Matching a wanted band gap within crystals of space group I-4

Out of 13 crystals of space group I-4, which has a band gap of 1.655 eV, within 0.100 eV? I computed candidates one after another with PW91 in SIESTA. Earlier calculations give the volume per atom of each candidate:

| candidate | volume per atom (Å³) |
|---|---|
| Ag2ReTcO8 | 14.1 |
| LiMnPO4 | 12.7 |
| HgAl2Se4 | 26.9 |
| BPO4 | 10.6 |
| ZnGa2Se4 | 24.9 |
| AlGaIn2N4 | 13.6 |
| AlIn4As5 | 28.6 |
| SrCaScVO6 | 12.1 |
| Ga4SbAsP2 | 23.9 |
| Cu2ZnSnSe4 | 24.1 |
| CaGa2Se4 | 27.2 |
| AlIn4Sb5 | 35.4 |
| AlIn4P5 | 25.6 |

Among crystals of space group I-4, those with a larger volume per atom have mostly had a smaller band gap in earlier results. That guides which candidate to try. Starting with Cu2ZnSnSe4: 0.000 eV. As the value fell short of the target, Ag2ReTcO8, whose volume per atom is smaller at 14.1 Å³, was calculated next and gave 1.657 eV. That is the one, so no further candidates need to be checked.